Finding the pressure that gives FeNi (CsCl type) a target density

This workflow looks for the pressure that brings the density of FeNi (CsCl type) to 8.075 g/cm³, with a tolerance of 0.020 g/cm³. The calculations use LAK in VASP 6.6.1. The set of settings for which runs can be carried out is fixed to 0, 2.5, 5 and 7.5 GPa.

At 0 GPa, the first calculation gives 7.848 g/cm³. So far the value is too low. It is known that pressure raises the density, and this points to 2.5 GPa as the next setting. The run there returns 7.966 g/cm³. From the last two runs, a linear estimate puts the target at about 4.8 GPa. The run is made at 5 GPa, the nearest available setting, and gives 8.078 g/cm³. That is close enough to the target of 8.075 g/cm³, and the search stops after three runs.

Here is the complete set of runs from this workflow, arranged by the order of execution.

```
pressure (GPa),density (g/cm³)
0,7.848
2.5,7.966
5,8.078
```